## Selection of a crystal by formation energy from crystals that contain calcium

The target was a formation energy of −0.9260 eV/atom, within 0.1000 eV/atom, among 10 crystals that contain calcium. Calculations used r2SCAN+rVV10 in VASP, one candidate at a time. Each candidate's volume per atom, as obtained in earlier calculations, is given in the following table.

| candidate | volume per atom (Å³) |
|---|---|
| CaLaAlO4 (I4mm) | 11.99 |
| Na2CaH2Cl2 (P4/mmm) | 23.18 |
| CaC2 (I4/mmm) | 15.79 |
| CaGa2C2 (P2/m) | 14.54 |
| CaAgP (P-62m) | 19.70 |
| CaAgAs (P-62m) | 21.15 |
| Ba2SrCaTi4O12 (I4mm) | 12.20 |
| Ca2TiSnO6 (R3) | 12.70 |
| CaAg2S2 (P-3m1) | 20.43 |
| Ca2GeSnF8 (P4mm) | 13.70 |

The choice of candidates followed a trend seen in earlier results for crystals that contain calcium: where the volume per atom was larger, the formation energy was mostly higher as well.

First, Ca2TiSnO6 was calculated. Its formation energy came out as −3.0187 eV/atom. Since the value fell short of the target, CaAgP was chosen for its larger volume per atom of 19.70 Å³. Its result was −0.8707 eV/atom. This was the crystal sought, and the search for −0.9260 eV/atom ended after two runs.